The task was to find the biaxial strain in the (0001) plane that brought the in-plane stress of InBP2 (R3m) to 2.70 GPa, within 0.30 GPa. Each run was a PBE+D3 calculation done in VASP. We could only run calculations at -2, -1, +1 and +2 %, so we limited the search to these settings.

As a starting point we chose -2 %. The result was -2.53 GPa.
We were too low at this stage. Since more stretching needs more tensile stress, we moved to -1 %, on the side that should correct this. That run gave -1.35 GPa.
The last two runs defined a straight line, which met the target at about +2.4 %. We chose +2 % as the nearest setting, and it gave 2.77 GPa.
The value lay within the tolerance, and the search was complete after three runs.